We look for a crystal with a band gap of 4.714 eV, within 0.200 eV, among 8 crystals that contain hafnium. Each candidate is calculated separately with HSE06, using VASP. Structural relaxation was carried out in advance with r2SCAN, and the values were calculated for those structures.

For all candidates, the mean atomic mass is known in advance, as shown below.

| candidate | mean atomic mass (u) |
|---|---|
| Hf4CN3 (Cmmm) | 96.0 |
| HfTiO4 (P4/nbm) | 48.4 |
| Sr2HfSnO6 (Fm-3m) | 56.8 |
| Zr2HfVN4 (Pmm2) | 58.5 |
| Ba2Sr2Zr3HfO12 (P-1) | 54.7 |
| ZrHfTi2O8 (Cmm2) | 41.1 |
| HfCu2HgSeS3 (Cm) | 85.2 |
| Hf2O (CdI2 type) | 124.3 |

In earlier results for crystals that contain hafnium, candidates with a higher mean atomic mass have mostly had a smaller band gap. This is used here to narrow the choice.

1. The first calculation, for Hf4CN3, yields a band gap of 0.000 eV.
2. The value is below the target. The next candidate therefore has a lower mean atomic mass: HfTiO4, at 48.4 u, gives 4.636 eV.

This is the crystal the search was looking for, so no further candidates need to be checked.